# Selecting among crystals of space group P2 by density

The question is which of 11 crystals of space group P2 has a density of 3.0 g/cm³, within 0.2 g/cm³. The density is calculated with r2SCAN in VASP, for one candidate at a time. The mean atomic mass is already known for all candidates. It is given in the table below.

```
candidate    mean atomic mass (u)
HfSiGeO6                     41.7
TiTaVSi6                     49.8
LaLuTa2O8                    67.0
NbSiO4                       30.8
ZrWSn2Se4S4                  79.7
SiGeSnO6                     35.0
TaVAl2O8                     34.5
Ti2Al5Ag                     42.3
LuYTa2O8                     62.8
LaScTa2O8                    56.1
ZnCd5SeS5                    72.2
```

The choice is guided by earlier results. For crystals of space group P2, those with a higher mean atomic mass mostly show a higher density.

The search begins with LaLuTa2O8, which gives 8.6 g/cm³.

Since this is too high, NbSiO4 is chosen next. Its mean atomic mass, 30.8 u, is lower. It gives 3.0 g/cm³.

That matches the target. No further crystal needs to be checked.